Target: a Debye temperature of 285 K for Pd (fcc), within 6 K, reached by adjusting the share of Pd replaced by Cu. Method: PET-OMAD-S, in UPET. Within this protocol, a run can be made at each of 0, 25, 75 and 100 %, and at no setting outside this list.

Starting at 0 %, the result is 226 K. The starting setting was the most extreme one available, and the value it produced was too low. It follows that the answer must lie among the settings on one side only. The next step therefore takes 75 %, with the result 341 K.

Assuming a straight-line dependence through the last two runs, the target would be met at about 38 %. At 25 %, the nearest available setting, the result is 287 K. With this the target of 285 K is met within the tolerance, and the search is complete.

For reference, every run from the steps above is collected here in the order it was made.

```
share replaced (%)  elastic Debye temperature (K)
0                                             226
75                                            341
25                                            287
```